Among 12 films with (11-20) faces, the search is for one with an electron affinity of 3.65 eV within 0.09 eV, using PBEsol calculations in SIESTA, one candidate at a time. Relaxation of the crystal structures had been done beforehand with LDA.

From earlier calculations, the band gaps of the candidates are as follows.

| candidate | crystal structure | film | band gap (eV) |
|---|---|---|---|
| KScO2(11-20) | R-3m | 7.9 Å | 3.11 |
| ScInO3(11-20) | R-3 | 10.7 Å | 2.38 |
| GaAuTe2(11-20) | P3m1 | 6.6 Å | 0.38 |
| GaInN2(11-20) | – | 8 Å, In at the surface | 0.87 |
| GaP(11-20) | wurtzite | 7.6 Å | 1.71 |
| CdHgTeSe(11-20) | P3m1 | 8.8 Å | 1.34 |
| SiGe2C(11-20) | R3m | 3.5 Å | 0.72 |
| Y2Ga5In3N10(11-20) | – | 8 Å, Y at the surface | 1.38 |
| Sc2Ga5In3N10(11-20) | – | 8 Å, Sc at the surface | 1.57 |
| CdPbTe2(11-20) | R-3m | 8.7 Å | 0.47 |
| NaNbO3(11-20) | R3c | 5.4 Å | 3.32 |
| Y2ScInN4(11-20) | R-3m | 8.3 Å | 0.62 |

Guiding the choice is a trend seen in earlier results for films with (11-20) faces, where a larger band gap mostly goes with a smaller electron affinity. For Y2ScInN4(11-20), the first candidate, the electron affinity comes out as 2.49 eV. Too low. Next comes GaAuTe2(11-20), whose band gap is smaller, at 0.38 eV, and its result is 4.60 eV. From a linear estimate through the last two results, the target lies near a band gap of 0.49 eV. The closest remaining candidate is CdPbTe2(11-20), at 0.47 eV, which gives 4.19 eV. Based on the results so far and the selection rule, the crystal sought should have a band gap between 0.47 eV and 0.62 eV. None of the candidates not yet tried lies there, so the search closes after three runs without a match. The closest computed value belonged to CdPbTe2(11-20): 4.19 eV.